# Search for a target formation energy among crystals that contain tantalum

Question: which of the 15 crystals that contain tantalum has a formation energy of -0.31 eV/atom, within 0.06 eV/atom? I calculate the formation energy with PBEsol in the unnamed code, one candidate at a time. From earlier calculations I already have the volume per atom of each candidate:

| candidate | structure | volume per atom (Å³) |
|---|---|---|
| TaMnB4 | Pmmm | 8.35 |
| TiTaSi | P3m1 | 16.20 |
| Ta5CoMo4 | P4/mmm | 15.85 |
| TaNbO5 | P1 | 12.73 |
| Ta2Nb3MoC6 | P3m1 | 10.84 |
| Ta2GeSn | P3m1 | 21.96 |
| TaCrC2 | P4/mmm | 9.99 |
| TaMoCN | Pmm2 | 10.42 |
| ZrTa | P-3m1 | 19.86 |
| TaNbSb2 | Cm | 20.67 |
| TaNb2N3 | R32 | 10.65 |
| TiTa2Al | P4/mmm | 16.63 |
| TaV3C4 | Pm-3m | 9.41 |
| Ta2NbSi2Ge4 | C222 | 15.32 |
| TaAl3Ru2 | P4mm | 14.29 |

For crystals that contain tantalum, earlier results suggest that the formation energy is mostly higher where the volume per atom is larger. I pick candidates on that basis.

I begin with TaNb2N3 and get -1.33 eV/atom.

The result is too low. Next is TiTa2Al, with a volume per atom of 16.63 Å³, which is larger. It gives -0.06 eV/atom.

A straight line through the last two results puts the target at a volume per atom of about 15.45 Å³. Of the candidates left, Ta2NbSi2Ge4 is nearest (15.32 Å³), and it gives -0.43 eV/atom.

Linear estimate: a volume per atom of about 15.74 Å³. Among the remaining crystals Ta5CoMo4 comes closest at 15.85 Å³. It gives -0.17 eV/atom.

No match found. I made four runs in total. The data so far and the search rule suggest the crystal should have a volume per atom from 15.32 Å³ to 15.85 Å³, but every candidate left untried falls outside that range. The closest was Ta2NbSi2Ge4 (-0.43 eV/atom).